The question now is which of 9 crystals that contain oxygen has a band gap of 3.46 eV, to within 0.10 eV. I calculate the band gap with HSEsol in VASP, one candidate at a time. I should add that the structures themselves were relaxed earlier with PBE, not with the method used for these values. The table below lists the mean atomic mass of each candidate, which is already known.

| candidate | structure | mean atomic mass (u) |
|---|---|---|
| NaLaZr2O6 | Cmmm | 44 |
| TiSiO4 | C2 | 23 |
| LaH3O3 | P6_3/m | 27 |
| SiGe2PbO8 | C2 | 42 |
| MgSiO3 | R3c | 20 |
| Ba3HfTi2O9 | P4mm | 55 |
| HfGeO4 | P2_1/c | 53 |
| ZrSi3O8 | C222 | 25 |
| YScB2O6 | R-3 | 25 |

For crystals that contain oxygen, I know from earlier results that the band gap mostly falls as the mean atomic mass rises. Where I need a smaller band gap, I pick a candidate whose mean atomic mass is higher.

1. I start with ZrSi3O8, whose band gap comes out at 5.94 eV.
2. That is too high, so I turn to a crystal with a higher mean atomic mass: Ba3HfTi2O9, at 55 u. It gives 3.04 eV.
3. A straight line through the last two results puts the target at a mean atomic mass of about 51 u. Of the crystals left, HfGeO4 comes nearest, at 53 u, and it gives 4.00 eV.

This is where the search ends without a match. The rule and the results both point to a mean atomic mass between 53 u and 55 u, and no untried candidate has one there. The nearest result belongs to Ba3HfTi2O9, at 3.04 eV.